### Tuning the density of states near the Fermi level of PtRu (Pmn2_1) through the thickness of a film with (100) faces

The density of states near the Fermi level of PtRu (Pmn2_1) should come to 1.54 states/eV per atom, within 0.02 states/eV per atom. The question is which thickness of a film with (100) faces achieves this, and PBEsol calculations in Quantum ESPRESSO settle it. The calculations could be run only at 4.1, 5.4, 6.8 and 8.2 Å.

A first run at 8.2 Å returns 1.45 states/eV per atom.

Starting at one end of the range gave a value below the target. The search can now only go in one direction. It continues with 5.4 Å. The result there is 1.55 states/eV per atom. The value falls within the tolerance. With two runs, the search is complete.